We calculate the volume per atom of 13 crystals of space group P4mm that contain niobium one by one with PET-OMat-S in UPET 0.3.1 until one reaches 17.86 Å³ within 0.30 Å³.

We start from the known mean atomic mass of the candidates, listed below.

| candidate | mean atomic mass (u) |
|---|---|
| NbAlCoNi | 59 |
| TiTaNb2N4 | 59 |
| TaNbCo3Ru3 | 94 |
| NbReW2 | 162 |
| TiTaNb2 | 104 |
| Ti2Nb2Cu5Ag | 71 |
| Ta3NbS10 | 68 |
| TiNb5CN5 | 50 |
| NbW2Mo | 139 |
| NbCrW2AsP | 103 |
| HfTaNb2N4 | 75 |
| ZrTaNb2N4 | 64 |
| Nb2Cr2CN | 53 |

Among crystals of space group P4mm that contain niobium, a higher mean atomic mass mostly goes with a larger volume per atom, according to earlier results. The search uses this to pick the next candidate.

We begin with TiNb5CN5, which gives 10.95 Å³. The result is too low. A higher mean atomic mass points to TaNbCo3Ru3, with 94 u, and the calculation gives 13.51 Å³. The value falls short of the target, so we move to TiTaNb2, whose mean atomic mass of 104 u is higher. It gives 17.98 Å³. This crystal is the one the search looks for, so it ends here.